Using MACE-MPA-0 in MACE 0.3.16, we look through 13 crystals that contain vanadium one by one for a longitudinal speed of sound of 5.217 km/s, within 0.200 km/s.

The mean nearest-neighbour distance of each candidate is already known from earlier calculations and is listed below.

| candidate | mean nearest-neighbour distance (Å) |
|---|---|
| ZrHfV2S8 (P1) | 2.44 |
| VCoGe (P6_3/mmc) | 2.43 |
| TaV4C5 (I4/mmm) | 2.05 |
| Zr3VCN3 (Amm2) | 2.21 |
| Hf3V2N5 (Immm) | 2.16 |
| NbVBC (R3m) | 2.15 |
| VTl3SeS3 (R3m) | 2.52 |
| VWN2 (P-3m1) | 2.12 |
| V7Cu (Im-3m) | 2.57 |
| VPt3 (Cu3Au type) | 2.77 |
| TaVC2 (P-6m2) | 2.08 |
| Ti2VCrC4 (C2/m) | 2.07 |
| ZrNbVN3 (I4mm) | 2.11 |

The choice is guided by earlier results for crystals that contain vanadium, in which candidates with a larger mean nearest-neighbour distance mostly have a lower longitudinal speed of sound. The first candidate is TaVC2, and its longitudinal speed of sound comes out as 7.350 km/s. Too high, then, so we look for a larger mean nearest-neighbour distance and pick VCoGe (2.43 Å). The result is 5.634 km/s. From a straight line through the last two results, the mean nearest-neighbour distance we want is about 2.52 Å. The nearest remaining candidate is VTl3SeS3 (2.52 Å), giving 2.515 km/s. The last two results, taken on a straight line, reach the target at a mean nearest-neighbour distance of approximately 2.44 Å. The candidate closest to this value is ZrHfV2S8 (2.44 Å), for which the result is 5.197 km/s. This crystal is the one sought, which ends the search after four runs.